It was to be determined at which strain along [11-20] under uniaxial stress the volume per atom of LiNbO3 (R3c) comes to 10.428 Å³ within 0.004 Å³. Calculations were performed with UPET at the PET-OMAD-S level. Only the settings -1.5, -1, -0.5 and 0 % can be used for the runs.

The first run, at 0 %, gave 10.516 Å³.

So far the result is too high. It is known that stretching a crystal usually gives it more volume. Accordingly, -1 % is chosen as the next setting, and 10.455 Å³ is obtained.

A straight line through the last two runs reaches the target at about -1.44 %. The nearest available setting, -1.5 %, was used next and gave 10.427 Å³.

The target of 10.428 Å³ is thus met within the tolerance, and the search is ended after three runs.